This part of the report searches 10 sheets that contain hafnium for one with an ionisation energy of 6.29 eV, within 0.05 eV, and the ionisation energy of each candidate is calculated in turn with HSE06@PBE in GPAW 26.7.0. These calculations start from crystal structures which had been relaxed with r2SCAN+D3(BJ) beforehand. The band gap of each candidate is already known from earlier calculations and is listed in the table below.

```
candidate          form  band gap (eV)
ZrHfSe2S2  single layer            1.6
HfPt2S6    single layer            2.4
HfSn3S8        2 layers            1.8
ZrHf2Se5S  single layer            1.5
Hf2SnS6        2 layers            1.9
HfSn2S6        2 layers            1.9
ZrHf4Se10  single layer            1.4
Zr2Hf3S10  single layer            2.2
HfPtS4     single layer            1.6
HfSe2          3 layers            1.3
```

The choice of candidates was guided by earlier results for sheets that contain hafnium, which show that those with a larger band gap mostly have a higher ionisation energy as well.

Starting with HfSn3S8, the ionisation energy comes out as 7.36 eV. This is too high, so the next candidate should have a smaller band gap: HfSe2, with a band gap of 1.3 eV, which gives 5.97 eV. According to a straight line through the last two results, a band gap of about 1.4 eV should meet the target. The closest of the remaining crystals is ZrHf4Se10, with 1.4 eV, which gives 5.99 eV. This is too low, so the next candidate should have a larger band gap: ZrHfSe2S2, with a band gap of 1.6 eV, which gives 6.31 eV. That is within the tolerance, which identifies this crystal as the one being searched for.